This part looks for a crystal among 13 crystals of two elements whose Young's modulus is 50.43 GPa, with a tolerance of 6.00 GPa. Candidates are calculated one after the other with SevenNet-0, using SevenNet 0.13.0.

The table below lists the volume per atom of each candidate, taken from earlier calculations.

```
candidate    structure  volume per atom (Å³)
CuSe       zinc blende                  20.8
KP2        cubic Laves                  19.1
InAs       zinc blende                  29.7
Ni2Mo         P6_3/mmc                  12.1
Ni4N              R-3m                   9.9
HfO2          fluorite                  10.9
CoRh2         fluorite                  14.9
NbW3            P4/mmm                  16.6
CoPt            P4/mmm                  13.6
Ti3Mo2            R-3m                  16.1
Pd4B3             C2/c                  11.5
ScPt3       Cu3Au type                  16.1
Fe3Mo            Fm-3m                  12.3
```

For crystals of two elements, previous calculations suggest that a larger volume per atom usually goes together with a smaller value of the Young's modulus. The search made use of this trend.

The first candidate is Ni4N, and its Young's modulus comes out as 153.33 GPa. This is too high, so the next candidate has a larger volume per atom: NbW3, with 16.6 Å³. It gives 137.04 GPa. The value is too high. The next choice is therefore CuSe, which has a larger volume per atom of 20.8 Å³, and its result is 40.69 GPa. A linear estimate points to a volume per atom of about 20.4 Å³. Among the remaining crystals, KP2 is closest (19.1 Å³). For it, 72.76 GPa is found. Since no untried candidate has a volume per atom between 19.1 Å³ and 20.8 Å³, which is where the results and the search rule place the wanted crystal, the search ends without a result. CuSe came closest, with 40.69 GPa.